The question here is what share of Se replaced by S brings the volume per atom of Tl3AsSe3 (R3m) to 29.19 Å³, within 0.10 Å³. Runs with r2SCAN in GPAW are used to find it. The settings covered by the runs are 0, 33.3, 66.7 and 100 %. No other settings can be checked with this data.

Starting at 100 %, the calculation gives 27.46 Å³.
The search started at one end of the available settings. That first value is too low, so the remaining candidates all lie on one side, and 66.7 % comes next. Its result is 28.40 Å³.
From a straight line through the last two points, the target lies at about 39 %. The run at 33.3 %, which is closest to that, gives 29.16 Å³.
This is within the tolerance, and the search ends after three runs.